Calculations with PBEsol in the unnamed code are used to find, among 13 films that contain thorium, one whose density of states near the Fermi level equals 1.164 states/eV per atom within 0.030 states/eV per atom. One candidate is calculated at a time.

Earlier calculations give the following values of mean nearest-neighbour distance for the candidates.

| candidate | crystal structure | film | mean nearest-neighbour distance (Å) |
|---|---|---|---|
| ThPd(001) | Pnma | 11.6 Å | 2.8732 |
| ThAg2SnP2O2(100) | – | 8 Å, Sn at the surface | 2.3176 |
| ThGa4Co(110) | Cmcm | 8.0 Å | 2.5041 |
| Th3La2N5(001) | – | 13 Å, La at the surface | 2.4424 |
| Th3Na(111) | Cu3Au type | 5.7 Å | 3.3166 |
| Th2SiGe(010) | – | 12 Å, Th at the surface | 2.8310 |
| ThSi2(110) | I4_1/amd | 4.3 Å | 2.6185 |
| ThOs2Si2(100) | I4/mmm | 8.4 Å | 2.5082 |
| Th2Cu3Au(10-11) | – | 10 Å, Au at the surface | 2.6498 |
| Th2Al(101) | I4/mcm | 13.5 Å | 3.0337 |
| ThCo2Si2(100) | I4/mmm | 4.0 Å | 2.2723 |
| ThCu2Si2(100) | P4/nmm | 8.2 Å | 2.4896 |
| ThWB4(010) | Cmmm | 14.4 Å | 2.0366 |

For films that contain thorium, earlier results indicate that mean nearest-neighbour distance and density of states near the Fermi level mostly rise together. Candidates with a larger mean nearest-neighbour distance are therefore expected to have a higher density of states near the Fermi level.

The search starts with ThCu2Si2(100), which gives 0.490 states/eV per atom.

Too low, so the search moves to a larger mean nearest-neighbour distance. Th2Al(101), with 3.0337 Å, gives 1.184 states/eV per atom.

The result is close enough to 1.164 states/eV per atom, so this is the crystal that was looked for. The search took two runs.